At which biaxial strain in the (001) plane does the mean nearest-neighbour distance of CoPd3Si3Ge (Pm) reach 2.3745 Å, within 0.0004 Å? Calculations with PBEsol in VASP 6.6.1 are used to answer this question. Calculations are available only at the following settings: -1, 0, +1 and +2 %.

An initial run is made at 0 %, and it gives 2.3697 Å. It is well established that stretching a crystal usually moves its atoms apart. As the current result was too low, the setting +2 % was the sensible next choice, and it returned 2.3745 Å. That is close enough to the target of 2.3745 Å, so the search stops after two runs.